# Reaching a set strain normal to the plane in WMoSe4 (Pmma) by varying the biaxial strain in the (100) plane

Which biaxial strain in the (100) plane puts the strain normal to the plane of WMoSe4 (Pmma) at −0.381 %, within 0.050 %? Calculations with GFN1-xTB in tblite 0.8.0 settle it. Runs are only available at -2, -1, +1 and +2 %.

At −1 % the result is 0.216 %. The value is too high, and since a crystal that is stretched in a plane usually gets thinner across it, the next run uses +2 %. It gives −0.539 %. A straight line through the last two runs reaches the target at about +1.4 %. The nearest available setting is +1 %, which gives −0.275 %. There is no setting that hits −0.381 %. It falls between the results of the adjacent settings +1 % and +2 %, both outside the tolerance. Closest: +1 %, with −0.275 %. By linear interpolation the target corresponds to about +1.4 %.

Full list of runs, in the order in which they were done:

| strain (%) | normal strain (%) |
|---|---|
| −1 | 0.216 |
| 2 | −0.539 |
| 1 | −0.275 |